We now ask which of 9 crystals that contain silicon has a band gap of 4.096 eV, within 0.200 eV, calculating the band gap for one candidate at a time with HSEsol in the unnamed plane-wave code. The crystal structures used here had been relaxed beforehand with PBEsol.

The table below lists the mean atomic mass of every candidate, which is known in advance.

```
candidate              mean atomic mass (u)
SiGe5N8 (Pm)                             36
ZrHfSi2O8 (C222)                         38
La2NiSiTe6 (P4/mmm)                     113
TiTaSiC3 (Imm2)                          49
Si3N4 (P6_3/m)                           20
ZrSi2O6 (C222)                           27
Hf4SiGeSn2O16 (P-4m2)                    55
Si5Ge7 (C2)                              54
Si3Ge3N8 (C2)                            30
```

Among crystals that contain silicon, a higher mean atomic mass has mostly gone together with a smaller band gap in earlier results. We use this trend to decide which candidate to try next.

The search opens with Si3Ge3N8, whose calculated band gap is 4.435 eV. As the last result is too high, we pick SiGe5N8, whose mean atomic mass of 36 u is higher, and find 3.979 eV. With this result inside the tolerance, we have found the crystal we were looking for.